The question addressed here is at which pressure the lattice parameter a of HgTe (P3_121) comes to 4.244 Å, allowing a deviation of 0.010 Å. Calculations with PW91, run in SIESTA, are used to answer it. The settings available for runs are 0, 1, 2, 3 and 4 GPa, and each run uses exactly one of them.

A first calculation at 0 GPa returns 4.444 Å.

The result up to here was too high. Given that pressure usually shortens the lattice parameters, the appropriate next setting was 1 GPa, and it gave 4.400 Å.

According to a linear estimate based on the last two runs, the target is reached at about 4.5 GPa. The nearest available setting is 4 GPa, where the result is 4.245 Å.

This meets the target of 4.244 Å within the tolerance, and the search stopped after three runs in total.

All of the runs discussed so far are collected in the following table, in the order in which they were made.

\begin{tabular}{lr}
\hline
pressure (GPa) & a (Å) \\
\hline
0 & 4.444 \\
1 & 4.400 \\
4 & 4.245 \\
\hline
\end{tabular}